The task is to find the pressure at which AlInO3 (P6_3/mmc) has a band gap of 2.32 eV, to within 0.01 eV. The calculations use PBEsol in VASP. The choice of settings is limited to 0, 1.5, 3 and 4.5 GPa.

Starting at 0 GPa gives 2.27 eV. The first result, taken at an end of the range, was too low. This leaves only one direction open. Running with 1.5 GPa gives 2.32 eV. With 2.32 eV at 1.5 GPa, the target of 2.32 eV is met after two runs.